Crystals of two elements: selection of a candidate by minimum direct gap

Which of 11 crystals of two elements has a minimum direct gap of 4.24 eV, to within 0.20 eV? To answer this, candidates are calculated one after another with r2SCAN+D3(BJ) in the unnamed code. The mean atomic mass of each candidate is already known and is listed below.

| candidate | mean atomic mass (u) |
|---|---|
| Li2O (antifluorite) | 10.0 |
| CO2 (P6_222) | 14.7 |
| GeO2 (P6_222) | 34.9 |
| SiO2 (P6_222) | 20.0 |
| MgS (R3m) | 28.2 |
| PtS2 (CdI2 type) | 86.4 |
| ZrSe2 (I4_1/amd) | 83.1 |
| Sb2Se3 (C2/m) | 96.1 |
| Nb2S5 (Pmmn) | 49.4 |
| InS (R3m) | 73.4 |
| NiO2 (CdI2 type) | 30.2 |

Since earlier results for crystals of two elements show a smaller minimum direct gap mostly where the mean atomic mass is higher, the candidates are chosen with this in view. For NiO2, the first candidate, the minimum direct gap comes out as 1.54 eV. This is too low, so a crystal with a lower mean atomic mass is taken next. The choice is CO2, with a mean atomic mass of 14.7 u, and it gives 7.24 eV. A linear estimate from the last two results places the target near a mean atomic mass of 22.9 u. The nearest remaining candidate is SiO2, with 20.0 u, which yields 6.50 eV. As the result exceeds the target, the next candidate should have a higher mean atomic mass. MgS, at 28.2 u, is chosen and yields 4.22 eV. This result matches the target within the tolerance, so the crystal is the one being looked for. The search required four runs.